# Control of density in SiGe (wurtzite) by biaxial strain in the (10-10) plane

Using GPAW at the PBEsol level, we search for the biaxial strain in the (10-10) plane at which SiGe (wurtzite) attains a density of 3.852 g/cm³, to within 0.007 g/cm³. The search is restricted to the discrete settings 0, +0.8, +1.6 and +2.4 %.

A first run is performed at 0 % and gives 3.903 g/cm³. The present value is too high. Because stretching a crystal usually lowers its density, the appropriate next setting is +1.6 %, and this yields 3.808 g/cm³.

A linear estimate from the two latest runs gives approximately +0.86 %. Running at the nearest available setting, +0.8 %, yields 3.856 g/cm³. The result agrees with 3.852 g/cm³ to within the tolerance, so the search ends here, after three runs in total.